The biaxial strain in the (0001) plane is sought at which SiGe2Sn (R3m) has a volume per atom of 26.1 Å³ (tolerance 0.1 Å³). Runs are done with PBE in VASP 6.6.1. Runs can only be made at the following settings: 0, +0.8, +1.6 and +2.4 %.

A first run at 0 % gives a value of 25.8 Å³. Status: the value is too low. It is known that stretching a crystal usually gives it more volume. Setting +1.6 % lies on the side this indicates, and its result is 26.5 Å³.

A straight line through the two latest points meets the target near +0.69 %, so +0.8 % is chosen. Result: 26.1 Å³. That meets the target of 26.1 Å³ within the set tolerance, so no further runs are needed.